The question is which biaxial strain in the (100) plane gives Cd4TeSeS2 (Amm2) a strain normal to the plane of −0.50 %, with a tolerance of 0.10 %. Stillinger-Weber calculations in LAMMPS 22 Jul 2025 settle it. Runs are restricted to -1.6, -0.8, +0.8 and +1.6 %, and the search is confined to these settings.

The first run, at +1.6 %, gives −1.08 %. It is known that a crystal that is stretched in a plane usually gets thinner across it. Because the current value is too low, the next run used +0.8 % and obtained −0.55 %. This is within the tolerance. The search is complete after two runs.